The question addressed by these r2SCAN+D3(BJ) calculations in the unnamed code is at which pressure the lattice parameter a of KNaTa2S6 (P4/mmm) equals 4.7553 Å, within a tolerance of 0.0060 Å. Runs can be performed at 0, 2, 4 and 8 GPa, and at no settings in between.

We start at 0 GPa, where the calculation yields 4.8056 Å.

At this point the result is too high. It is known that pressure usually shortens the lattice parameters. This points the search toward 2 GPa, where the value is 4.7727 Å.

Since the change was in the right direction but too small, the next calculation goes further, to 4 GPa, and gives 4.7426 Å.

Both neighbouring settings, 2 GPa and 4 GPa, miss the tolerance, although the target of 4.7553 Å lies between their results. The search therefore reports 4 GPa as the closest, with 4.7426 Å. Interpolating linearly between the two results gives an estimate of about 3.2 GPa.

Each run mentioned above appears in the table that follows, in the order in which it was performed.

| pressure (GPa) | a (Å) |
|---|---|
| 0 | 4.8056 |
| 2 | 4.7727 |
| 4 | 4.7426 |